# Searching crystals of two elements for a target shear modulus

The task is to find, among 8 crystals of two elements, one with a shear modulus of 104.13 GPa, to within 3.00 GPa. Each candidate needs its own MACE-MPA-0 calculation in MACE. The table below lists the volume per atom of each candidate, taken from earlier calculations.

| candidate | structure | volume per atom (Å³) |
|---|---|---|
| Fe3As | Pm-3n | 12.149 |
| NbMo3 | Pm-3n | 16.993 |
| WMo7 | P2/m | 15.707 |
| CoNi3 | Cmmm | 10.950 |
| TaSi | rock salt | 16.321 |
| KAs2 | cubic Laves | 24.222 |
| TaO | Pm-3m | 12.790 |
| Ir2Sb | antifluorite | 18.335 |

We pick candidates with a simple rule that holds for crystals of two elements: a larger volume per atom usually comes with a lower shear modulus. First you compute TaO and get 93.63 GPa. Since the value falls short of the target, Fe3As comes next, with a smaller volume per atom of 12.149 Å³. It gives 56.27 GPa. With Fe3As, the value moves the wrong way. The volume per atom does not tell the whole story, so you keep searching. Since the value falls short of the target, CoNi3 comes next, with a smaller volume per atom of 10.950 Å³. It gives 105.56 GPa. That matches the target of 104.13 GPa, and the search ends after three runs.